This search varies the biaxial strain in the (0001) plane for ZnS (wurtzite) until its strain normal to the plane comes within 0.200 % of -1.187 %. Each run uses Stillinger-Weber in LAMMPS. Runs are possible only at -2, -1, +1 and +2 %.

A run at -2 % opens the search with 2.523 %. The value so far is too high. Since a crystal that is stretched in a plane usually gets thinner across it, the next run uses -1 %. It gives 1.210 %. A straight line through the last two runs reaches the target near +0.8 %. The nearest available setting is +1 %, which gives -1.092 %. That is within the tolerance. The search ends after three runs.

In order of execution, the runs are as follows.

| strain (%) | normal strain (%) |
|---|---|
| -2 | 2.523 |
| -1 | 1.210 |
| 1 | -1.092 |